There are 12 crystals of space group C2/m that contain chlorine to choose from. We want one with a minimum direct gap of 5.5 eV, give or take 0.2 eV. Each candidate is calculated in turn with r2SCAN+D3(BJ) in GPAW 26.7.0. The crystal structures were relaxed beforehand with a different method, PBE+D3(BJ).

The table below gives the mean atomic mass of each candidate, which is known in advance.

```
candidate,mean atomic mass (u)
InAuCl4,76
GaAuCl4,68
GaCuCl4,46
MgZnCl4,39
AlCl3,33
CuSbCl4,55
ZnCdCl4,53
Mg2ZnCl6,36
AuBiCl4,91
InAgCl4,61
CaCdCl4,49
CuBiCl4,69
```

Earlier results for crystals of space group C2/m that contain chlorine show a pattern. Those with a higher mean atomic mass mostly have a smaller minimum direct gap. This guides the choice of the next candidate.

First up is CaCdCl4, with a minimum direct gap of 4.4 eV. That falls short. Next is MgZnCl4, whose mean atomic mass is lower at 39 u. The calculation yields 5.2 eV. A linear estimate puts the ideal mean atomic mass at about 35 u. Among those left, Mg2ZnCl6 is nearest with 36 u. It gives 5.5 eV. That is close enough to 5.5 eV. The search among the crystals ends here.